It is to be determined at which biaxial strain in the (001) plane the minimum direct gap of AlGaIn2N4 (Cm) reaches 0.608 eV, within 0.010 eV. This is answered by calculations with PBEsol in Quantum ESPRESSO. No setting other than 0, +0.8, +1.6 and +2.4 % can be used in a run.

The initial setting is 0 %, for which the calculation gives 0.820 eV. Because the first run was placed at the end of the available range and its value was too high, the search is restricted to the settings on one side. The next run uses +1.6 %, and 0.687 eV is obtained. A linear estimate places the target at about +2.55 %. Since +2.4 % is the nearest setting available, the next run is made there, with a result of 0.607 eV. With this result inside the tolerance, the search is complete after three runs.